### Shear modulus as the selection criterion among crystals that contain scandium

This search looked for a shear modulus of 20.54 GPa, within 4.00 GPa, among 9 crystals that contain scandium. The shear modulus was computed candidate by candidate with PET-OMat-S in UPET.

Each candidate's mean nearest-neighbour distance, as obtained in earlier calculations, is given in the following table.

| candidate | mean nearest-neighbour distance (Å) |
|---|---|
| Y3ScHg4 (Im-3m) | 3.1872 |
| Sc2Ag2Sn (P4/mbm) | 2.8612 |
| La3ScAl2O9 (P4/mmm) | 2.0760 |
| MgScBiSb (P4/nmm) | 3.0686 |
| Sc5In2N7 (C2/m) | 2.2418 |
| YSc4N5 (I4/m) | 2.2339 |
| Sc3Al3Ga2Ir (P-62m) | 2.6754 |
| Sc3GaC (Pm-3m) | 2.4278 |
| ScCo3P2 (P6/mmm) | 2.3540 |

Earlier results for crystals that contain scandium showed that those with a larger mean nearest-neighbour distance mostly had a lower shear modulus. This trend guided the choice of candidates.

For ScCo3P2, the first candidate, the result was 87.52 GPa. The result lay above the target. The next candidate, MgScBiSb, had a larger mean nearest-neighbour distance (3.0686 Å) and gave 22.46 GPa. This crystal met the target, so the search stopped here.